The aim here is to find the biaxial strain in the (10-10) plane that gives LuAlO3 (P6_3/mmc) a minimum direct gap of 5.930 eV within 0.008 eV. All calculations were done with HSE06@PBE in GPAW 26.7.0. The structures used here are those obtained from an earlier relaxation with r2SCAN. Only -1.5, -1, -0.5 and 0 % can be used as settings.

Starting at 0 %, I obtain 5.823 eV. The value from the first run, taken at an end of the range, was too low. The settings left to try all lie on the same side of it. Of these, -0.5 % is next, with a result of 5.865 eV. A straight line through the last two runs reaches the target at about -1.27 %. The nearest available setting is -1.5 %, which gives 5.945 eV. Because the results at -1.5 % and -0.5 % lie on either side of the target, I tried -1 % next. This gives 5.905 eV. I could not find a setting within the tolerance. The target of 5.930 eV falls between the results for the adjacent settings -1.5 % and -1 %. The nearest result is that of -1.5 %, 5.945 eV. Linear interpolation between the two gives an estimate of about -1.31 % for the target.